The share of O replaced by S that brings the lattice parameter b of MgAl2O4 (Cmcm) to 9.2807 Å ± 0.0200 Å is sought, using HSE06 in the unnamed plane-wave code. Runs are possible only at 0, 2.5, 4.17 and 6.25 %.

The first run, at 4.17 %, gives 9.3448 Å. The result exceeds the target. A second run at 6.25 %, to find the direction, gives 9.4768 Å.

The last two runs, joined by a straight line, meet the target at roughly 3.2 %. The next run is at 2.5 %: 9.2756 Å. The target is met within the tolerance, which ends the search.

All runs are collected in the following table in the order of execution.

```json
[
  {"share replaced (%)": 4.17, "b (Å)": 9.3448},
  {"share replaced (%)": 6.25, "b (Å)": 9.4768},
  {"share replaced (%)": 2.5, "b (Å)": 9.2756}
]
```